# Matching a target density within a set of crystals that contain magnesium

Among 12 crystals that contain magnesium, one with a density of 4.014 g/cm³, within 0.200 g/cm³, is to be found. Candidates are calculated one at a time with PET-OMAD-S in UPET. Each candidate's mean atomic mass is known from the start. The values are as follows.

| candidate | structure | mean atomic mass (u) |
|---|---|---|
| SrMg2As2 | P-3m1 | 57 |
| MgAu | CsCl type | 111 |
| Mg2Zn4Te3S3 | Cm | 66 |
| Mg2ScCuS4 | Pmm2 | 36 |
| MgZn4HgSe2S4 | Cm | 64 |
| Na2Mg3Te4 | P-43m | 70 |
| MgNiSb | half-Heusler | 68 |
| Mg2PI | R-3m | 52 |
| MgSiO3 | R-3 | 20 |
| Mg2AgAu | P4/mmm | 88 |
| Cs2MgAsI | Ima2 | 98 |
| MgCd2Se3 | Immm | 81 |

Previous results for crystals that contain magnesium indicate that a higher mean atomic mass mostly comes with a higher density. Candidates were chosen with this in mind.

The first candidate is Mg2Zn4Te3S3, with a density of 4.408 g/cm³. The value lies above the target. A lower mean atomic mass is therefore sought, and MgZn4HgSe2S4, at 64 u, gives 4.926 g/cm³. Contrary to the rule of thumb, the value for MgZn4HgSe2S4 lies further from the target. Evidently more than the mean atomic mass matters. The search proceeds. Since the last value exceeds the target, a candidate with a lower mean atomic mass is chosen. SrMg2As2 (57 u) gives 3.869 g/cm³. This crystal matches the target, so the search is stopped. Total: three runs.